We determine, with RPBE calculations in VASP 6.6.1, the biaxial strain in the (0001) plane that brings the volume per atom of TiB2 (P6/mmm) to 8.1 Å³ within 0.1 Å³. The available settings are limited to -4.5, -3, -1.5 and 0 %.

A first calculation at -1.5 % gives 8.5 Å³.

So far the value is too high. The next setting, -3 %, is chosen on the side indicated by the fact that stretching a crystal usually gives it more volume, and it gives 8.3 Å³.

From a linear estimate through the last two points, the target lies at about -4.5 %. The run at the nearest available setting, -4.5 %, gives 8.1 Å³.

The target value 8.1 Å³ is reached within the tolerance, which ends the search.

All runs from this section are summarized below in chronological order.

```
strain (%)	volume per atom (Å³)
-1.5	8.5
-3	8.3
-4.5	8.1
```